The task: find the share of Al replaced by Ga that gives AlAs (rock salt) a volume per atom of 18.153 Å³, within 0.030 Å³. We use PET-OMAD-S in UPET 0.3.1. Only the settings 0, 25, 50, 75 and 100 % are available for a run, and the search stays within them.

The search begins at 75 %, which gives 18.516 Å³. The result lies above the target, and one run leaves the direction open. We therefore calculate at 100 % and find 18.680 Å³. A linear estimate gives about 20 %. Since 25 % is the nearest available setting, we run it and get 18.169 Å³. The search ends here, since the result matches 18.153 Å³ within the tolerance.